The question here is which of 10 crystals that contain mercury has a volume per atom of 34.61 Å³, to within 0.80 Å³. I calculated the volume per atom of the candidates one after another with r2SCAN, using VASP.

For all candidates the mean atomic mass is available beforehand. I list it in the following table.

| candidate | mean atomic mass (u) |
|---|---|
| ZnHgSnTe3 (Cm) | 127.91 |
| MgHg2Te2Se (P3m1) | 126.61 |
| Mg2Cd3Hg3S8 (P222) | 77.76 |
| CuHgSeS (P3m1) | 93.79 |
| Ba2CuHgO4 (P4/mmm) | 75.35 |
| Hg3TeS2 (I-4m2) | 132.25 |
| InHgO2 (P6_3/mmc) | 86.85 |
| HgPbS2 (P3m1) | 117.98 |
| Mg3Hg2O5 (R-3m) | 55.41 |
| Mg3Hg2O5 (Immm) | 55.41 |

For crystals that contain mercury, previous results indicate that the volume per atom is mostly larger when the mean atomic mass is higher. This guided my selection.

1. I began with Mg2Cd3Hg3S8 and found a volume per atom of 24.93 Å³.
2. The value falls short of the target. I therefore chose a candidate with a higher mean atomic mass, namely HgPbS2 (117.98 u), and obtained 30.55 Å³.
3. With the result too low, I selected ZnHgSnTe3, which has a higher mean atomic mass of 127.91 u. It yielded 34.87 Å³.

With this result inside the tolerance, I identified this crystal as the one sought.